Using VASP with PBEsol, we search for the strain along [111] under uniaxial stress giving AlCo (CsCl type) a volume per atom of 11.55 Å³, within 0.02 Å³. The available settings are 0, +1.5, +3 and +4.5 %, and runs are limited to these.

The first run, at +1.5 %, gives 11.35 Å³.

The value so far is too low. Since stretching a crystal usually gives it more volume, the next run uses +4.5 %, which gives 11.55 Å³. The target of 11.55 Å³ is thus met within the tolerance after two runs.